We are given 10 crystals that contain titanium. We look for one whose formation energy equals -0.5109 eV/atom to within 0.1000 eV/atom. Each candidate is calculated separately with PBE in CP2K 2026.2.

Before starting, we collect the volume per atom of each candidate. These results come from earlier calculations and appear in the table below.

| candidate | structure | volume per atom (Å³) |
|---|---|---|
| TiGe | P6_3/mmc | 21.8 |
| HfTi3Si6Ge2 | P2 | 15.3 |
| CaLa2TiO6 | P2_1/c | 13.9 |
| ZrTiO4 | R-3m | 10.4 |
| TiGeO3 | cubic perovskite | 11.7 |
| Ba3Ti2TaO9 | P4/mmm | 13.6 |
| Ti4AlSi4Ge3 | C2 | 15.2 |
| TiSiC2 | R3m | 11.8 |
| TiSi | P6_3/mmc | 20.7 |
| TiNbW2Si4 | Pmm2 | 15.3 |

Earlier results give us a guide for crystals that contain titanium. The volume per atom and the formation energy mostly rise together in them. So a larger volume per atom points to a higher formation energy. The first candidate is TiNbW2Si4. Its formation energy comes out as -0.2076 eV/atom. The last result lies above the target. We pick CaLa2TiO6, since its volume per atom of 13.9 Å³ is smaller. Its result is -3.2419 eV/atom. The linear estimate gives a volume per atom of 15.2 Å³. The best match left is Ti4AlSi4Ge3, at 15.2 Å³. The calculation gives -0.4398 eV/atom. This is within the tolerance. So this crystal is the one we were looking for.